**Which biaxial strain in its plane brings the maximum zone-centre phonon frequency without LO shift of BN (single layer) to its target value**

Using PET-MAD-S 1.6 in UPET, we searched for the biaxial strain in its plane that brings the maximum zone-centre phonon frequency without LO shift of BN (single layer) to 1226.8 cm⁻¹, with a tolerance of 6.0 cm⁻¹. The calculations could only be carried out at 0, +1, +2 and +3 %, so the answer has to be read from these settings.

At +3 %, the first calculation returned 1109.2 cm⁻¹. Since the first result was too low and had come from a setting at the edge of the range, every remaining candidate lay on a single side of it. The search moved to +1 %, and this run gave 1182.8 cm⁻¹. Following a straight line through the previous two results, we expected to meet the target at about -0.2 %. The closest available setting, 0 %, gave 1230.6 cm⁻¹. Since this is within the tolerance, the search was complete.